Target bulk modulus in crystals with the rock-salt structure

The search looks among 10 crystals with the rock-salt structure for one with a bulk modulus of 80.3 GPa ± 3.0 GPa. Candidates are calculated one by one with PBE+D3(BJ) in CP2K.

The candidates and their volumes per atom, as obtained in earlier calculations, are as follows.

\begin{tabular}{lr}
\hline
candidate & volume per atom (Å³) \\
\hline
InP & 20.576 \\
SnC & 14.058 \\
LuS & 18.788 \\
RbCl & 36.362 \\
CdSe & 22.773 \\
GaAs & 18.886 \\
InAs & 22.921 \\
InTe & 29.879 \\
ZnO & 9.989 \\
BiSb & 31.797 \\
\hline
\end{tabular}

The search draws on a trend seen earlier for crystals with the rock-salt structure: a larger volume per atom mostly comes with a lower bulk modulus.

1. For ZnO, the first candidate, the bulk modulus comes out at 174.8 GPa.
2. That is too high, so a crystal with a larger volume per atom comes next: InTe, with a volume per atom of 29.879 Å³. It gives 47.1 GPa.
3. A straight line through the last two results puts the target at a volume per atom of about 24.708 Å³. Of the remaining crystals, InAs comes nearest (22.921 Å³) and gives 69.9 GPa.
4. Linear estimate from the last two results: a volume per atom of about 19.747 Å³. Nearest remaining candidate: InP (20.576 Å³). Result: 83.2 GPa.

With this result the crystal in question is found, after four runs.